# Selecting from crystals of space group I4/mmm by basal-plane thermal expansion coefficient at 300 K

Here the question is which of 11 crystals of space group I4/mmm reaches a basal-plane thermal expansion coefficient at 300 K of 46.7 ×10⁻⁶/K, within 1.0 ×10⁻⁶/K. The candidates are calculated with PET-OMAD-S in UPET 0.3.1, one at a time. The table below lists the shear modulus of each candidate, taken from earlier calculations.

```
candidate  shear modulus (GPa)
BaCu2Se2                    24
LuAg2                       35
YAg2                        34
Hf2Cd                       41
Ca2As                       32
YC2                         53
WSi2                       169
Ca2Sb                       27
TaSi2                      105
W2Mo                       112
NbW2                        91
```

Among crystals of space group I4/mmm, earlier results show a general pattern: where the shear modulus is higher, the basal-plane thermal expansion coefficient at 300 K is mostly smaller. This helps guide the search.

1. The first candidate is Hf2Cd, with a basal-plane thermal expansion coefficient at 300 K of 17.1 ×10⁻⁶/K.
2. Below the target: a lower shear modulus is needed, and BaCu2Se2, at 24 GPa, gives 46.3 ×10⁻⁶/K.

This crystal therefore meets the target, and the search stops after two runs.